Using r2SCAN in VASP 6.6.1, we will calculate the transverse speed of sound of 15 crystals of the Cu3Au type one by one until we find one at 1.3 km/s, allowing a deviation of 0.1 km/s.

Since the mean nearest-neighbour distance of each candidate was calculated earlier, we can list it right away:

```
candidate  mean nearest-neighbour distance (Å)
LaIn3                                   3.3674
Ru3Sb                                   2.7741
HfIr3                                   2.7875
AlNi3                                   2.4931
InCu3                                   2.6964
YIn3                                    3.2648
ScIn3                                   3.1801
LaPd3                                   2.9719
CeSn3                                   3.3187
TiPd3                                   2.7554
Pt3Ge                                   2.7835
ScGa3                                   2.8838
YTl3                                    3.3483
Cd3Mo                                   2.9810
YPd3                                    2.8984
```

Earlier results for crystals of the Cu3Au type show that those with a larger mean nearest-neighbour distance mostly have a lower transverse speed of sound. We can use this to guide the choice.

First on the list is Pt3Ge, which gives a transverse speed of sound of 1.7 km/s.

Because the result is too high, we choose Cd3Mo, whose mean nearest-neighbour distance of 2.9810 Å is larger. Its result is 2.4 km/s.

The result for Cd3Mo moved away from the target, against the rule of thumb. So mean nearest-neighbour distance is not all that counts, and the search continues. Because the result is too high, we choose YTl3, whose mean nearest-neighbour distance of 3.3483 Å is larger. Its result is 1.3 km/s.

Here we have found the crystal we wanted, after three runs.